Among 16 crystals that contain titanium, a crystal with a formation energy of -3.261 eV/atom, within 0.100 eV/atom, was sought. Candidates were calculated one after another using PBE in CP2K 2026.2.

For each candidate, mean nearest-neighbour distance was available from earlier calculations and is shown here.

```json
[
  {"candidate": "ZrHf2TiO8", "structure": "C222", "mean nearest-neighbour distance (Å)": 2.01},
  {"candidate": "MgTiGeSnO6", "structure": "R3", "mean nearest-neighbour distance (Å)": 2.01},
  {"candidate": "TiNbCo9W", "structure": "P4mm", "mean nearest-neighbour distance (Å)": 2.52},
  {"candidate": "TiW5", "structure": "Cmmm", "mean nearest-neighbour distance (Å)": 2.72},
  {"candidate": "BaTiO3", "structure": "P4mm", "mean nearest-neighbour distance (Å)": 2.09},
  {"candidate": "TiTa2VB4", "structure": "P2/m", "mean nearest-neighbour distance (Å)": 2.22},
  {"candidate": "LaTiNO2", "structure": "I2_12_12_1", "mean nearest-neighbour distance (Å)": 2.09},
  {"candidate": "ZrTiS4", "structure": "P4/nbm", "mean nearest-neighbour distance (Å)": 2.40},
  {"candidate": "HfTi3O8", "structure": "C222", "mean nearest-neighbour distance (Å)": 1.96},
  {"candidate": "Ti2PtWSi4", "structure": "Pm", "mean nearest-neighbour distance (Å)": 2.49},
  {"candidate": "TiNb2", "structure": "CdI2 type", "mean nearest-neighbour distance (Å)": 2.82},
  {"candidate": "HfTiSi4", "structure": "Amm2", "mean nearest-neighbour distance (Å)": 2.53},
  {"candidate": "Ti4Au3Ir", "structure": "P4/mmm", "mean nearest-neighbour distance (Å)": 2.75},
  {"candidate": "Sr2ZrTiO6", "structure": "Amm2", "mean nearest-neighbour distance (Å)": 2.09},
  {"candidate": "HfTi2V2Si3", "structure": "Pm", "mean nearest-neighbour distance (Å)": 2.54},
  {"candidate": "TiRuSi2", "structure": "P4/mmm", "mean nearest-neighbour distance (Å)": 2.66}
]
```

Candidates were picked using a trend seen in earlier results for crystals that contain titanium, where those with a larger mean nearest-neighbour distance mostly showed a higher formation energy.

The first calculation, for BaTiO3, gave -3.102 eV/atom.

To bring the value down toward the target, MgTiGeSnO6 was taken next for its smaller mean nearest-neighbour distance of 2.01 Å. The result was -2.019 eV/atom.

With MgTiGeSnO6, the value went the wrong way despite the rule of thumb, so mean nearest-neighbour distance was not the only factor. The search was continued. Since the last result exceeded the target, HfTi3O8 was tried next, as its mean nearest-neighbour distance of 1.96 Å was smaller. It gave -3.176 eV/atom.

With a result within the tolerance around the target of -3.261 eV/atom, this crystal was taken as the match after three runs.